# A search of crystals of three elements for a given mean nearest-neighbour distance

Among 12 crystals of three elements, one with a mean nearest-neighbour distance of 2.0466 Å, within 0.0300 Å, is sought. Calculations use PBEsol in VASP, one candidate per run. Each candidate's mean atomic mass is known in advance:

| candidate | structure | mean atomic mass (u) |
|---|---|---|
| Nb2CO | Imm2 | 53.46 |
| V2InC | P6_3/mmc | 57.18 |
| Mg6SbAs3 | Cm | 49.24 |
| Al3P2N | Imm2 | 26.15 |
| BaAuAs | P6_3/mmc | 136.41 |
| Ta2Ru9W | P4/mmm | 121.28 |
| ZrCoSi4 | Amm2 | 43.75 |
| NbW3Mo2 | Amm2 | 139.39 |
| Os6GeAs | R-3m | 161.12 |
| Co3Ir5Mo8 | Fmm2 | 119.09 |
| Zn4Te3Se | Pm-3m | 90.41 |
| WSi2C3 | P3m1 | 46.01 |

In earlier results for crystals of three elements, the mean atomic mass and the mean nearest-neighbour distance mostly rise together. A candidate with a higher mean atomic mass is therefore expected to have a larger mean nearest-neighbour distance.

1. The search starts with Os6GeAs: mean nearest-neighbour distance is 2.5191 Å.
2. The result is above target. Next is Zn4Te3Se, with a lower mean atomic mass of 90.41 u, giving 2.7882 Å.
3. The rule of thumb fails for Zn4Te3Se: its result is further from the target. Factors besides mean atomic mass play a part. Al3P2N follows, chosen for its lower mean atomic mass of 26.15 u. Result: 2.0656 Å.

The result lies within the tolerance, so the search stops at this crystal.